The question is which pressure brings the lattice parameter c of Ba2TiSnO6 (P4/mmm) to 7.9944 Å, within 0.0090 Å. Calculations with PBE in the unnamed plane-wave code answer it. Runs are available only at 0, 3, 6, 9 and 12 GPa.

The first run, at 0 GPa, gives 8.1708 Å. The result so far is too high, and pressure usually shortens the lattice parameters. This points to 3 GPa, which gives 8.1195 Å.

By a linear estimate the target lies at about 10.3 GPa. The next run is at the nearest available setting, 9 GPa: 8.0294 Å. A straight line through the last two runs reaches the target at about 11.3 GPa. The nearest available setting, 12 GPa, gives 7.9893 Å. This meets the target of 7.9944 Å within tolerance, so no further runs are needed.